### Looking through crystals of space group P-42_1m for a given volume per atom

The task is to find, among 13 crystals of space group P-42_1m, one with a volume per atom of 30.073 Å³ (within 0.800 Å³). Candidates are calculated one by one using r2SCAN in VASP 6.6.1. The candidates and their known mean atomic mass are as follows.

```
candidate   mean atomic mass (u)
SiGeO4                        27
NaPb5                        176
NaSn5                        103
Na2SrSiS4                     36
MgSb2O6                       40
AlAgTe2                       98
TiTaO4                        49
Ta2PdO6                       63
TiSnO4                        38
TiGeO4                        31
Ba2CdGe2O7                    54
HfSiO4                        45
Ba2ZnGe2O7                    50
```

In earlier results for crystals of space group P-42_1m, the volume per atom was mostly larger where the mean atomic mass was higher. This helps decide which candidate to try. The first candidate is TiGeO4. Its volume per atom comes out at 9.911 Å³. The value falls short, so we pick NaSn5, with a higher mean atomic mass of 103 u. Its result is 29.938 Å³. This crystal meets the target, and we stop.